Here we're looking for the pressure that gives Hg3SeS2 (P3m1) a density of 8.068 g/cm³, within 0.040 g/cm³. The calculations are done with PBE in Quantum ESPRESSO. The runs are limited to 0, 2, 4 and 6 GPa, with nothing in between.

Starting at 0 GPa, we get 7.309 g/cm³. So far the result is too low. The physics helps here: pressure raises the density. Following that, we pick 4 GPa, which comes out at 7.847 g/cm³. The linear estimate from the last two runs puts the target at about 5.6 GPa. At 6 GPa, the nearest option, we get 8.072 g/cm³. So we're within the tolerance, and that ends the search.